Calculations with HSE06@PBE in GPAW are used to determine the strain along [100] under uniaxial stress at which the minimum direct gap of Ba2In2O5 (Ima2) equals 2.325 eV, within a tolerance of 0.009 eV. Structural relaxation was carried out beforehand, with PBEsol. Each run must use one of the following settings: -2, -1, 0, +1 and +2 %.

The first run, at 0 %, gives 2.282 eV. This lies below the target. A second run at −1 % is needed to establish the direction, and it gives 2.326 eV. With this value the target of 2.325 eV is met within the tolerance, and the search is finished.